Picking from crystals of space group P2/m a crystal with the right formation energy

Here is the search for a formation energy of -0.3724 eV/atom, within 0.0600 eV/atom, among 11 crystals of space group P2/m. The formation energy was calculated for one candidate at a time, with SevenNet-0 in SevenNet. Earlier calculations already give us the mean nearest-neighbour distance for every candidate, listed here:

| candidate | mean nearest-neighbour distance (Å) |
|---|---|
| ZrHf3O8 | 2.100 |
| Sn6SeS5 | 2.852 |
| Mg2ZnCd3O6 | 2.128 |
| MnCoAs4 | 2.376 |
| NbW3 | 2.744 |
| TiNb7 | 2.824 |
| WMo7N8 | 2.169 |
| Fe4Ni5Pt | 2.474 |
| Mg2ZnCd3Se6 | 2.643 |
| ScAlGaInN4 | 2.163 |
| Mg2ZnCd3S6 | 2.534 |

Among crystals of space group P2/m, a larger mean nearest-neighbour distance usually goes with a higher formation energy, at least in earlier results. That steered which candidates I picked.

First up was WMo7N8, at -0.4468 eV/atom. The value falls short, which calls for a larger mean nearest-neighbour distance. MnCoAs4, with 2.376 Å, gave -0.3271 eV/atom. So this is the crystal in question, and the search ended after two runs.